The strain along [001] under uniaxial stress that gives Na2O (antifluorite) a chosen mean nearest-neighbour distance

The question here is at which strain along [001] under uniaxial stress the mean nearest-neighbour distance of Na2O (antifluorite) reaches 2.388 Å, within 0.001 Å. It is answered with PBEsol calculations in Quantum ESPRESSO. Calculations for this entry are available only at -3, -2, -1 and 0 %.

At 0 %, the starting point, the calculation yields 2.399 Å. Given that stretching a crystal usually moves its atoms apart, a result that is too high calls for a move toward -1 %. The run there gives 2.393 Å.

A linear estimate from the last two results puts the target near -1.8 %, so the next run is at -2 %, the closest setting available, and gives 2.388 Å. This result lies within the tolerance, and the search ends.